Out of 13 crystals that contain gallium we seek one whose minimum direct gap is 1.218 eV to within 0.100 eV, computing the minimum direct gap for one candidate at a time with r2SCAN+rVV10 in VASP. Structural relaxation was not part of these runs. It had been done before, with PBE+D3(BJ). As a guide, the mean atomic mass of each candidate, already known, is listed in the following table.

| candidate | structure | mean atomic mass (u) |
|---|---|---|
| TaGaSe2S2 | Pm | 78.79 |
| Ga6In2TeSe7 | P3m1 | 83.02 |
| Ca3Ga2Cl2O5 | I4/mmm | 34.21 |
| Ga3P3H2 | R3m | 38.01 |
| GaIn3Te2Se2 | P3m1 | 103.42 |
| GaH4NF4 | I4/mcm | 16.38 |
| GaInS2 | R3m | 62.17 |
| GaSb3Te3Se3 | P3m1 | 105.47 |
| Ga5InSe4S2 | Cm | 70.29 |
| GaTe | P6_3/mmc | 98.66 |
| GaAuCl4 | C2/m | 68.08 |
| GaSe | P6_3/mmc | 74.35 |
| GaAuF4 | Cmmm | 57.11 |

In earlier results for crystals that contain gallium, those with a higher mean atomic mass mostly had a smaller minimum direct gap. This trend is used to decide which candidate to try next.

1. Candidate 1 is GaH4NF4, giving 5.977 eV.
2. The value is too high, so the search turns to a higher mean atomic mass: GaTe, at 98.66 u, gives 0.959 eV.
3. Since the value is too low, the next crystal should have a lower mean atomic mass. The choice is Ga6In2TeSe7, at 83.02 u, and it yields 0.770 eV.
4. This runs against the rule of thumb: the result for Ga6In2TeSe7 lies further from the target. The mean atomic mass is therefore not the only thing that matters, and the search proceeds. Since the value is too low, the next crystal should have a lower mean atomic mass. The choice is GaSe, at 74.35 u, and it yields 1.272 eV.

With this the search is complete. This crystal meets the target of 1.218 eV within the tolerance.